Task: find the thickness of a film with (110) faces at which the mean nearest-neighbour distance of MgO (rock salt) reaches 2.0351 Å, within 0.0020 Å. Calculations with rigid-ion Morse in LAMMPS answer this. Runs are possible only at 6, 7.5, 9 and 10.5 Å.

Run one: 9 Å, giving 2.0619 Å.

Too high so far. With a single point the direction is unknown, so 10.5 Å is tried next, giving 2.0733 Å.

The step made things worse. So the next run goes the opposite way, to 6 Å, and returns 2.0337 Å.

This lies within the tolerance. Done in three runs.